# Finding the pressure that gives Na3ScI6 (Fm-3m) the band gap I want

The aim is to locate the pressure for which the band gap of Na3ScI6 (Fm-3m) comes to 3.32 eV within 0.01 eV, using HSE06 in VASP. These calculations start from structures that had already been relaxed with PBE. The choice is restricted to 0, 1.5, 3, 4.5 and 6 GPa, since those are the only settings at which runs can be made.

The search begins at 3 GPa, which gives 3.16 eV. This falls short of the target, but one point alone does not tell the direction, so the next run is at 6 GPa. It gives 3.02 eV. Drawing a straight line through the two most recent points puts the target near -0.4 GPa, so the next run is at 0 GPa, the closest setting available, and it yields 3.32 eV. The run at 0 GPa gives 3.32 eV, which satisfies the target, and the search ends after three runs.

Putting the runs together in the order they were made gives the following table.

| pressure (GPa) | band gap (eV) |
|---|---|
| 3 | 3.16 |
| 6 | 3.02 |
| 0 | 3.32 |